Using PBE+D3(BJ) in VASP 6.6.1, we calculate the maximum atomic spin moment of 14 crystals that contain vanadium one at a time until one reaches 0.834 μB, within 0.020 μB. The volume per atom of every candidate is already known from earlier calculations and is collected below.

```json
[
  {"candidate": "V2Mo2SeS7 (P3m1)", "volume per atom (Å³)": 17.197},
  {"candidate": "VWMo2Se8 (P-6m2)", "volume per atom (Å³)": 19.642},
  {"candidate": "ZrHfVS6 (P3m1)", "volume per atom (Å³)": 19.896},
  {"candidate": "LiVNCl (P-6m2)", "volume per atom (Å³)": 11.303},
  {"candidate": "VInTe4 (P2/m)", "volume per atom (Å³)": 27.110},
  {"candidate": "VSbF8 (C2/m)", "volume per atom (Å³)": 13.637},
  {"candidate": "V2W2Se5S3 (P3m1)", "volume per atom (Å³)": 18.525},
  {"candidate": "VPtSe2S2 (P2/m)", "volume per atom (Å³)": 18.809},
  {"candidate": "V2SeS3 (P-6m2)", "volume per atom (Å³)": 17.138},
  {"candidate": "VInAs2I2 (Cm)", "volume per atom (Å³)": 27.598},
  {"candidate": "V2TeSe2S (P3m1)", "volume per atom (Å³)": 19.643},
  {"candidate": "VSbSe4 (P-6m2)", "volume per atom (Å³)": 22.285},
  {"candidate": "VInTe3 (P3m1)", "volume per atom (Å³)": 29.559},
  {"candidate": "HfVS4 (P-6m2)", "volume per atom (Å³)": 18.937}
]
```

For crystals that contain vanadium, earlier results indicate that the maximum atomic spin moment is mostly larger where the volume per atom is larger. This relation helps in choosing which candidate to try.

We begin with V2TeSe2S, for which the calculation gives 0.880 μB.

Being above the target, this result leads us to HfVS4, which has a smaller volume per atom of 18.937 Å³. The calculation returns 0.826 μB.

That crystal meets the target within the tolerance, so the search concludes here, having taken two runs.